### The biaxial strain in the (0001) plane that gives MgCd2O3 (P-3m1) a chosen in-plane stress

For MgCd2O3 (P-3m1), the aim is to locate the biaxial strain in the (0001) plane at which the in-plane stress equals 2.1 GPa within 0.5 GPa. The runs below were done with PBEsol in Quantum ESPRESSO 7.5. For this question the available runs cover -2, -1, +1 and +2 % only.

The search begins at +2 %, where the result is 4.5 GPa. So far the result is too high. It is known that more stretching needs more tensile stress, so -1 % is the natural next step, and it gives -2.4 GPa. A linear estimate from the last two results puts the target near +1.0 %, so the next run is at +1 %, the closest setting available, and gives 2.3 GPa. This result lies within the tolerance, and the search ends.